### Screening crystals of space group P3m1 for a chosen band gap

Here 11 crystals of space group P3m1 are screened for a band gap of 3.30 eV, with a tolerance of 0.10 eV, by calculating one candidate after the other with HSE06 in the unnamed code. Earlier calculations already give the formation energy for every candidate, as listed here:

```
candidate	formation energy (eV/atom)
WMoSi2C4	0.225
ZnS	-0.974
InNiAuSn	-0.224
AlAgS2	-0.834
CoNi2Mo2Si4	0.006
Al2Ga4Sb3P3	-0.304
TiTaNb2C4	-0.244
MgZrN2	-1.389
ZrCdN2	-0.798
Si2Ge3C	0.439
AgGaS2	-0.481
```

Since earlier results for crystals of space group P3m1 show that a higher formation energy mostly comes with a smaller band gap, that relation is used to decide which candidate to try.

For the first candidate, AgGaS2, the calculated band gap is 1.83 eV.

Being too low, this calls for a candidate with a formation energy that is lower. ZnS, at −0.974 eV/atom, gives 3.28 eV.

The result for ZnS is 3.28 eV, close enough to 3.30 eV, so the search stops there after two runs.